The question is at which thickness of a film with (11-20) faces the electron affinity of La2O3 (P-3m1) reaches 1.32 eV, within 0.01 eV. I answered it with PBEsol calculations in the unnamed plane-wave code. The available settings for runs are 3.9, 5.9, 7.8 and 9.8 Å, and no others.

Run one, at 9.8 Å: 1.17 eV. With the first run at the limit of the range giving a value that was too low, every remaining setting lies on one side of it. Next in line was 5.9 Å, which gave 1.30 eV.

The last step went the right way but not far enough, so the next run is at 3.9 Å, further on. It gives 1.32 eV. That is within the tolerance of the target, so the search ends here.